### Screening sheets that contain sulfur for a chosen minimum direct gap

The task: find which of 15 sheets that contain sulfur reaches a minimum direct gap of 1.107 eV, within 0.070 eV, calculating one candidate at a time with r2SCAN+D3(BJ)-ATM in the unnamed code.

Known values of mean nearest-neighbour distance from earlier calculations:

<table>
<tr><th>candidate</th><th>form</th><th>mean nearest-neighbour distance (Å)</th></tr>
<tr><td>ZrS3</td><td>single layer</td><td>2.337</td></tr>
<tr><td>CaBiS2F</td><td>2 layers</td><td>2.498</td></tr>
<tr><td>WS2</td><td>5 layers</td><td>2.406</td></tr>
<tr><td>NbReMoS6</td><td>2 layers</td><td>2.399</td></tr>
<tr><td>MoTeS</td><td>single layer</td><td>2.523</td></tr>
<tr><td>W2SeS3</td><td>single layer</td><td>2.424</td></tr>
<tr><td>MoS2</td><td>4 layers</td><td>2.402</td></tr>
<tr><td>SnS2</td><td>5 layers</td><td>2.570</td></tr>
<tr><td>V2Pd3S8</td><td>single layer</td><td>2.173</td></tr>
<tr><td>GaS</td><td>4 layers</td><td>2.328</td></tr>
<tr><td>Li3AlGa2S6</td><td>3 layers</td><td>2.318</td></tr>
<tr><td>Sn4Se7S</td><td>single layer</td><td>2.674</td></tr>
<tr><td>Sn4Se5S3</td><td>3 layers</td><td>2.635</td></tr>
<tr><td>HfTeS</td><td>single layer</td><td>2.659</td></tr>
<tr><td>BiSbS3</td><td>2 layers</td><td>2.603</td></tr>
</table>

Among sheets that contain sulfur, a larger mean nearest-neighbour distance mostly goes with lower values of minimum direct gap, according to earlier results. The search uses this.

For HfTeS, the first candidate, the minimum direct gap is 0.858 eV. The value is too low, so BiSbS3 is tried next for its smaller mean nearest-neighbour distance of 2.603 Å. It gives 1.112 eV. The search therefore ends here with the crystal sought.